# Searching crystals that contain selenium for a target maximum zone-centre phonon frequency without LO shift

This section searches 8 crystals that contain selenium for a maximum zone-centre phonon frequency without LO shift of 547.93 cm⁻¹ within 10.00 cm⁻¹. Each candidate is calculated in turn with PBE in Quantum ESPRESSO. Previous calculations already determine the volume per atom for every candidate, which the table summarises.

<table>
<tr><th>candidate</th><th>volume per atom (Å³)</th></tr>
<tr><td>LaCuSeO (P4/nmm)</td><td>18.36</td></tr>
<tr><td>BeSe (wurtzite)</td><td>17.37</td></tr>
<tr><td>MgSe (rock salt)</td><td>20.89</td></tr>
<tr><td>Mg4Se3S (Pm-3m)</td><td>20.15</td></tr>
<tr><td>NaLiNb2Se6 (R3)</td><td>24.05</td></tr>
<tr><td>ZnIn2Se4 (I-4)</td><td>28.27</td></tr>
<tr><td>Hg4Te3Se (R3m)</td><td>35.44</td></tr>
<tr><td>MgZn2CdSe4 (P-42m)</td><td>25.84</td></tr>
</table>

Earlier results for crystals that contain selenium show that those with a larger volume per atom mostly have a lower maximum zone-centre phonon frequency without LO shift. This guides the choice of candidates.

We begin with Hg4Te3Se, which gives 148.08 cm⁻¹. This is too low, so we turn to a crystal with a smaller volume per atom: BeSe, with 17.37 Å³, which gives 548.93 cm⁻¹. This crystal meets the target of 547.93 cm⁻¹, and the search stops.